The task is to find, among 8 films with (10-11) faces, a crystal whose band gap is 1.38 eV within 0.20 eV. The calculations use r2SCAN+D3(BJ) in the unnamed code. They are done one candidate at a time. The mean nearest-neighbour distance of every candidate is known from earlier calculations. Here they are.

| candidate | crystal structure | film | mean nearest-neighbour distance (Å) |
|---|---|---|---|
| ZnGeO3(10-11) | R-3 | 16.5 Å | 1.853 |
| Zr3O2(10-11) | R-3c | 9.2 Å | 2.183 |
| Al2O3(10-11) | R-3c | 7.9 Å | 1.764 |
| Ag(10-11) | P6_3/mmc | 4.2 Å | 2.832 |
| GaInO3(10-11) | R-3 | 8.6 Å | 1.914 |
| LiNbO3(10-11) | R-3 | 17.3 Å | 1.902 |
| MgZn2N2(10-11) | P-3m1 | 7.7 Å | 2.063 |
| ThAg2(10-11) | P6/mmm | 10.3 Å | 2.908 |

For films with (10-11) faces, mean nearest-neighbour distance and band gap tend to move in opposite directions. A larger mean nearest-neighbour distance mostly means a smaller band gap. This trend steers the search.

1. The search begins with Zr3O2(10-11), which gives 0.00 eV.
2. Too low. The next choice is ZnGeO3(10-11), whose mean nearest-neighbour distance is smaller, at 1.853 Å. Its result is 2.48 eV.
3. The linear estimate from the last two results is a mean nearest-neighbour distance of about 1.999 Å. Among the remaining candidates, MgZn2N2(10-11) is nearest, with 2.063 Å. The result is 0.78 eV.
4. Drawing a straight line through the last two results gives about 1.989 Å for the mean nearest-neighbour distance. Of those left, GaInO3(10-11) (1.914 Å) is nearest: 1.75 eV.

The search ends here without a match. From the results so far and the rule that guided the search, the wanted crystal should have a mean nearest-neighbour distance between 1.914 Å and 2.063 Å. None of the untried candidates has a mean nearest-neighbour distance in that range. The closest result was that of GaInO3(10-11), at 1.75 eV.